We search among 11 crystals of three elements for one whose minimum direct gap equals 0.52 eV to within 0.10 eV. Each candidate is calculated in turn, using PBEsol in GPAW 26.7.0. The table below lists, for each candidate, the formation energy obtained in earlier calculations.

```
candidate	structure	formation energy (eV/atom)
Na2CuCl3	P-3m1	-1.3067
MgPt3O6	Cmmm	-1.0452
NaGaS2	I-42d	-0.9647
RbIF2	R-3m	-1.8770
BeSiN2	I-42d	-1.3009
K4HI3	P4/mmm	-1.2294
Cu4BrCl3	P3m1	-0.3927
Zn3CdTe4	P-43m	-0.3878
YAlO3	Imma	-3.3927
InBN2	R3m	0.0497
Cd2TeSe	Pmc2_1	-0.4610
```

Among crystals of three elements, a higher formation energy has mostly gone together with a smaller minimum direct gap in earlier results, and the search uses this to decide which candidate to try.

Our first calculation is for RbIF2, and it returns a minimum direct gap of 2.66 eV. Since the value lies above the target, we turn to a crystal with a higher formation energy, namely Cd2TeSe with −0.4610 eV/atom, and obtain 0.48 eV. This is within the tolerance around the target of 0.52 eV, so the crystal sought has been found.